Calculations with r2SCAN in the unnamed code are used to search 13 crystals that contain scandium for one with a bulk modulus of 64 GPa, within 6 GPa. Only one candidate is calculated at a time.

The table below lists the volume per atom of the candidates, taken from earlier calculations.

| candidate | structure | volume per atom (Å³) |
|---|---|---|
| Y2Sc3AlN6 | C2 | 12.1 |
| YSc2N3 | P-3m1 | 12.5 |
| NaScZn4As4 | P2/m | 19.5 |
| ScGaSiGeO7 | P1 | 11.3 |
| Sc5GaN6 | P-6m2 | 13.0 |
| Sc3InN4 | Pm-3m | 11.7 |
| Sc2PdPtSb2 | P-4m2 | 21.3 |
| ScGaO3 | R32 | 10.7 |
| Sc3HfN4 | Pm-3m | 11.4 |
| Y2Sc5GaN8 | P4/mmm | 12.1 |
| ThSc3 | Cu3Au type | 26.6 |
| Y2ScGaN4 | R-3m | 12.5 |
| Sc2AlGaO6 | R3 | 10.2 |

The selection is guided by earlier results for crystals that contain scandium, in which a larger volume per atom mostly accompanies a lower bulk modulus. Y2Sc3AlN6 is calculated first. The result is 173 GPa. As the result is too high, NaScZn4As4 is taken next, its volume per atom of 19.5 Å³ being larger. The calculation gives 67 GPa. Since the target of 64 GPa is met within the tolerance, this crystal is taken as the answer.